HgTe (zinc blende): the share of Te replaced by Se that gives a mean nearest-neighbour distance of 2.8322 Å within 0.0080 Å is sought. Each run uses r2SCAN+D3(BJ)-ATM in the unnamed code. Only 0, 25, 50, 75 and 100 % are open for calculation.

The first calculation, at 25 %, returns 2.7487 Å. The value is below target. To find the direction, a second run at 75 % gives 2.6959 Å. Direction reversed. Run at 0 % returns 2.8329 Å. The target is met within tolerance after three runs. No further runs. Interpolated setting for exactly 2.8322 Å: about 0.2 %.